Screening films with (110) faces that contain platinum by maximum atomic spin moment

The task: find one of 10 films with (110) faces that contain platinum whose maximum atomic spin moment is 0.69 μB, within 0.10 μB. We calculate candidates one by one with PBEsol in Quantum ESPRESSO 7.5. Earlier work gives us the density of states near the Fermi level for all candidates. The table collects them.

```
candidate       crystal structure                     film  DOS within 0.2 eV of the Fermi level (states/eV per atom)
NbV2Pt2Si(110)                  –   8 Å, Nb at the surface                                                       1.09
MnFe3NiPt(110)               P4mm                    5.4 Å                                                       1.11
Ni2Pt(110)                      –   8 Å, Pt at the surface                                                       1.70
Ti2Co3Pt(110)                   –  12 Å, Pt at the surface                                                       0.88
FeNi2Pt(110)                 Pmmm                    6.3 Å                                                       0.99
Co2CuPt(110)                 Pmmm                    4.2 Å                                                       1.07
MnPtAs(110)          half-Heusler                    8.4 Å                                                       0.39
Ni4AuPt(110)                    –   8 Å, Au at the surface                                                       1.60
Fe2NiPt(110)                 Pmmm                    8.5 Å                                                       0.87
VPtSi(110)                      –   8 Å, Si at the surface                                                       0.81
```

Earlier data on films with (110) faces that contain platinum show a trend. Those with a higher density of states near the Fermi level mostly have a smaller maximum atomic spin moment. We let this trend guide the search.

The search begins with Co2CuPt(110), at a maximum atomic spin moment of 1.93 μB.

Too high. Ni4AuPt(110) has a higher density of states near the Fermi level, 1.60 states/eV per atom. Its result is 0.74 μB.

This crystal meets the target. No further calculation is needed.